The task is to find the strain along [100] under uniaxial stress at which Rb2PbO3 (Cmcm) has a volume per atom of 20.42 Å³, within 0.01 Å³, using PBEsol in VASP. Calculations are available only at -0.8, 0, +0.8 and +1.6 %.

A first run at 0 % yields 20.23 Å³. So far the result is too low, and stretching a crystal usually gives it more volume. The search therefore continues with +0.8 %, giving 20.32 Å³. By a straight line through the last two points the target lies at about +1.69 %. The run at +1.6 %, nearest to it, gives 20.42 Å³. The search therefore ends, since the result is within the tolerance.